# Identification of a crystal with a prescribed band gap among crystals of two elements

Among 11 crystals of two elements, a crystal with a band gap of 1.4 eV within 0.2 eV is sought. The candidates are calculated one after another with HSE06+SOC in the unnamed plane-wave code.

Known values of the mean atomic mass for the candidates are collected in the following table.

| candidate | mean atomic mass (u) |
|---|---|
| Li2Te (antifluorite) | 47.16 |
| LiI (rock salt) | 66.92 |
| InN (wurtzite) | 64.41 |
| ZnTe (zinc blende) | 96.49 |
| InSe (P6_3/mmc) | 96.90 |
| SrF2 (fluorite) | 41.87 |
| PbF2 (fluorite) | 81.73 |
| TlI (CsCl type) | 165.64 |
| Ta3N5 (Cmcm) | 76.61 |
| CoSb3 (skutterudite) | 106.05 |
| YSb (rock salt) | 105.33 |

Earlier results for crystals of two elements show that those with a higher mean atomic mass mostly have a smaller band gap. This trend was used to guide the choice of candidates. A value of 9.0 eV is found for the first candidate, SrF2. This result is too high, so a crystal with a higher mean atomic mass is taken next: CoSb3, with a mean atomic mass of 106.05 u. It gives 0.6 eV. A straight line through the last two results places the target at a mean atomic mass of about 99.94 u. Of the remaining candidates, InSe comes nearest (96.90 u) and gives 1.2 eV. The target of 1.4 eV is reached within the tolerance, and the search was completed after three runs with this crystal.